Searching crystals that contain nitrogen for a target band gap

Among 11 crystals that contain nitrogen, the aim is to find one with a band gap of 1.5 eV, within 0.2 eV, by calculating the band gap with r2SCAN+rVV10 in the unnamed plane-wave code for one candidate after another.

Each candidate's mean atomic mass is known beforehand and appears in the table below.

```
candidate          mean atomic mass (u)
GaN (wurtzite)                     41.9
LaN (rock salt)                    76.5
AgNO3 (R3m)                        34.0
CaZrN2 (R-3m)                      39.8
TaN (Fm-3m)                        97.5
LaTiO2N (P2_1)                     46.6
TaN (rock salt)                    97.5
GaN (zinc blende)                  41.9
BN (P6_3/mmc)                      12.4
NH4Br (P4/nmm)                     16.3
AlN (rock salt)                    20.5
```

For crystals that contain nitrogen, earlier results indicate that the band gap is mostly smaller where the mean atomic mass is higher. The search uses this as a guide.

Calculated first, NH4Br gives 4.9 eV. Since the result is too high, the next candidate has a higher mean atomic mass. This is LaN, at 76.5 u, and it gives 0.1 eV. That is too low, so a crystal with a lower mean atomic mass comes next: LaTiO2N, whose mean atomic mass is 46.6 u. It gives 1.5 eV. The crystal thus meets the target within the tolerance, and the search ended.